Locating a specified entropy at 298 K among crystals of space group R-3c

The search covers 10 crystals of space group R-3c and stops at one whose entropy at 298 K is 18.2 J/(K·mol of atoms), within 0.8 J/(K·mol of atoms). Calculations use PET-OMAD-S in UPET 0.3.1, one candidate per run. The following table lists the volume per atom for each candidate, taken from earlier calculations.

```
candidate  volume per atom (Å³)
Al2O3                       8.6
MgCO3                       9.3
Al2S3                      17.1
InF3                       15.3
In2S3                      22.0
Ga2Se3                     21.3
AlF3                       11.2
Ga2O3                       9.7
Ti2O3                      10.2
Rh2O3                      10.4
```

Earlier results for crystals of space group R-3c show that those with a larger volume per atom mostly have a higher entropy at 298 K. The search uses this to choose the next candidate. The search starts with Rh2O3, which gives 15.1 J/(K·mol of atoms). The result is too low, so the next candidate has a larger volume per atom: AlF3, with 11.2 Å³. It gives 17.5 J/(K·mol of atoms). This crystal meets the target of 18.2 J/(K·mol of atoms), found after two runs.